The task was to determine at which biaxial strain in the (100) plane AlGa3In2Sb6 (Pmm2) has a volume per atom of 30.02 Å³ to within 0.10 Å³. I answered it with PET-MAD-S 1.6 runs in UPET. Calculations can be carried out at -2.4, -1.2, 0, +1.2 and +2.4 % and at no other setting.

I started at 0 % and obtained 30.98 Å³.

So far the result is too high. It is known that stretching a crystal usually gives it more volume. On that basis I continued with -2.4 %, which gave 29.97 Å³. The result lies within the tolerance of the target, so no further runs are needed.